Searching among crystals of three elements for a target longitudinal speed of sound

Using PET-MAD-S 1.6 in UPET, we calculate the longitudinal speed of sound of 10 crystals of three elements one at a time until one comes to 6.520 km/s, within 0.090 km/s. For reference, the table below lists the mean nearest-neighbour distance of every candidate, taken from earlier calculations.

```
candidate	mean nearest-neighbour distance (Å)
Cd3Os4Si3 (C2/m)	2.5182
WSiC2 (Pm)	1.9097
Zr3TiN2 (Pm)	2.1959
Al2SeS (Pmn2_1)	2.3692
Sc3In2N5 (Immm)	2.2523
ZrTa6C7 (C2/m)	2.2290
Na2AgAs (Cmcm)	2.7849
Ga7Sb5As2 (R3m)	2.5673
Ca3AsBr3 (Pm-3m)	2.9625
Ta5NbN6 (P-62m)	2.0834
```

Earlier results for crystals of three elements show that those with a larger mean nearest-neighbour distance mostly have a lower longitudinal speed of sound. This guides the choice of the next candidate.

We calculate Na2AgAs first and obtain 3.518 km/s.

The value is below the target, so we turn to a crystal with a smaller mean nearest-neighbour distance. For Ta5NbN6, at 2.0834 Å, the result is 6.280 km/s.

Fitting a straight line to the last two results gives a mean nearest-neighbour distance of about 2.0224 Å for the target. The best match left is WSiC2, with 1.9097 Å, and it gives 6.483 km/s.

This result is within the tolerance of the target value, so the search stops, having needed three runs.